Candidates from crystals of space group P4/mmm that contain selenium for a given bulk modulus

Target: a bulk modulus of 66.0 GPa, within 3.0 GPa, for one of 12 crystals of space group P4/mmm that contain selenium. Calculations are done one at a time with PBEsol in VASP.

From previous calculations, the mean nearest-neighbour distance of each candidate is listed below.

| candidate | mean nearest-neighbour distance (Å) |
|---|---|
| Ca2TeSe | 3.052 |
| LiAsSe2 | 2.628 |
| Pt2SeS | 2.549 |
| Ge4Se3S | 2.720 |
| Sn2SeS | 2.927 |
| SrZrSeO2 | 2.376 |
| Li3TlTeSe2 | 2.791 |
| Mg3ZnSe2S2 | 2.633 |
| Sr2SeO | 2.896 |
| SeS | 2.643 |
| GePbSe2 | 2.929 |
| SrLi4Se2I2 | 2.679 |

Guide for the choice: in earlier results for crystals of space group P4/mmm that contain selenium, a larger mean nearest-neighbour distance mostly comes with a lower bulk modulus. First candidate: Sr2SeO, with a bulk modulus of 56.4 GPa. The result is below target. Next comes Li3TlTeSe2, whose mean nearest-neighbour distance is smaller at 2.791 Å, and it gives 35.9 GPa. The rule of thumb fails for Li3TlTeSe2: its result lies further off. The mean nearest-neighbour distance is only a rough guide. To bring the value up, LiAsSe2 is chosen (mean nearest-neighbour distance 2.628 Å, smaller). Result: 66.2 GPa. This crystal fits the target, and the search ends after three runs.